**Finding the biaxial strain in the (0001) plane that gives Cu2AgSn (P-6m2) a desired in-plane stress**

To find out which biaxial strain in the (0001) plane gives Cu2AgSn (P-6m2) an in-plane stress of 2.36 GPa, within 0.20 GPa, we carry out a series of PBEsol calculations in GPAW. Calculations are available only at the following settings: -1.6, -0.8, +0.8 and +1.6 %.

The first run, at -1.6 %, gives -2.55 GPa. The value so far is too low. Since more stretching needs more tensile stress, the next setting to try is +0.8 %, which gives 1.22 GPa.

A straight line through the last two runs reaches the target at about +1.53 %. The nearest available setting is +1.6 %, which gives 2.26 GPa. The result lies within the tolerance of the target value, so no further runs are needed.